The task: among 11 crystals of three elements, find a crystal with an electronic permittivity of 5.594, within 0.100. The unnamed code with r2SCAN calculates one candidate after another.

Earlier calculations give the band gap of each candidate, as the following table lists.

<table>
<tr><th>candidate</th><th>structure</th><th>band gap (eV)</th></tr>
<tr><td>LuAlO3</td><td>R-3c</td><td>6.0</td></tr>
<tr><td>BaTiO3</td><td>P4mm</td><td>2.2</td></tr>
<tr><td>SrTiO3</td><td>cubic perovskite</td><td>2.3</td></tr>
<tr><td>Li9SbAs2</td><td>Immm</td><td>1.4</td></tr>
<tr><td>Zn6SeS5</td><td>P31m</td><td>2.6</td></tr>
<tr><td>Li2GeF6</td><td>P321</td><td>7.5</td></tr>
<tr><td>Si2N2O</td><td>Cmc2_1</td><td>5.6</td></tr>
<tr><td>Zr3SnO8</td><td>I-42m</td><td>4.5</td></tr>
<tr><td>HfSiO4</td><td>F-43m</td><td>5.3</td></tr>
<tr><td>SiPbO3</td><td>cubic perovskite</td><td>2.2</td></tr>
<tr><td>ZrHfO4</td><td>Pmmn</td><td>4.8</td></tr>
</table>

Earlier results for crystals of three elements guide the search. In these crystals, the electronic permittivity is mostly lower when the band gap is larger.

1. The first candidate, ZrHfO4, gives 4.901.
2. The result lies below the target. We therefore turn to Zr3SnO8, whose band gap of 4.5 eV is smaller, and obtain 4.936.
3. A smaller band gap should raise the value, so we try SrTiO3 (2.3 eV) and find 5.637.

That matches the target of 5.594, and the search stops after three runs.